We searched 17 crystals of three elements for a crystal whose band gap equals 1.915 eV to within 0.100 eV, calculating one candidate at a time with SCAN in GPAW. Before the properties were calculated, each structure had been relaxed at the PBEsol level.

The following table gives the mean atomic mass of each candidate, which was available beforehand.

| candidate | mean atomic mass (u) |
|---|---|
| LiInAg2 (Heusler) | 84.4 |
| ZrGeO4 (Cmmm) | 38.0 |
| MgAl2C2 (P-3m1) | 20.5 |
| Al2GaN3 (Cm) | 27.6 |
| Ga3As2P (P3m1) | 65.0 |
| CdSiN2 (R3m) | 42.1 |
| TiNiSb (half-Heusler) | 76.1 |
| YInCu2 (Heusler) | 82.7 |
| ScGaN2 (R-3m) | 35.7 |
| Cu2ICl (P-4m2) | 72.4 |
| Zr3Ti2O10 (C2/m) | 35.3 |
| BaAg2As2 (I4/mmm) | 100.6 |
| SrLi2Ga2 (I4/mmm) | 48.2 |
| Ga3AlAs4 (I-42m) | 67.0 |
| Al2GaAs3 (P3m1) | 58.1 |
| LiInTe2 (P3m1) | 94.2 |
| Al4GaAs5 (Imm2) | 55.2 |

For crystals of three elements, previous results indicated that a higher mean atomic mass was mostly accompanied by a smaller band gap. This trend was used to choose the next candidate.

A first calculation for BaAg2As2 yielded a band gap of 0.000 eV.

Since the value fell short of the target, the next candidate had a lower mean atomic mass. This was Al2GaAs3 (58.1 u), which gave 1.427 eV.

According to a linear estimate, the target corresponded to a mean atomic mass of about 43.6 u. The next candidate was CdSiN2 (42.1 u), which gave 0.000 eV.

The rule of thumb failed for CdSiN2, whose result lay further from the target. The mean atomic mass alone was therefore not decisive, and the search went on. The next candidate, MgAl2C2, was chosen for its lower mean atomic mass of 20.5 u, because the previous value was too low. It gave 2.053 eV.

The straight line through the previous two results reached the target at a mean atomic mass of about 22.0 u. Among those left, Al2GaN3 was nearest, at 27.6 u, and its result was 3.925 eV.

The result for Al2GaN3 moved away from the target, against the rule of thumb, so the mean atomic mass did not determine the outcome by itself. The search continued. As the last result was too high, the search moved to a higher mean atomic mass and took ScGaN2 (35.7 u), giving 1.897 eV.

This matched the target of 1.915 eV within the tolerance, so this crystal was the one being looked for.